VMoSi3Ge (Amm2): pressure required for a given volume per atom

Calculations with r2SCAN in VASP 6.6.1 were used to find at which pressure the volume per atom of VMoSi3Ge (Amm2) came to 13.355 Å³, within 0.020 Å³. The runs were restricted to the following settings: 0, 1.5, 3 and 4.5 GPa.

The search began at 0 GPa, where the calculation gave 13.448 Å³.

The result up to this point was too high. Because pressure lowers the volume per atom, the setting was changed to 1.5 GPa. This gave 13.344 Å³. This was within the tolerance, and the search ended.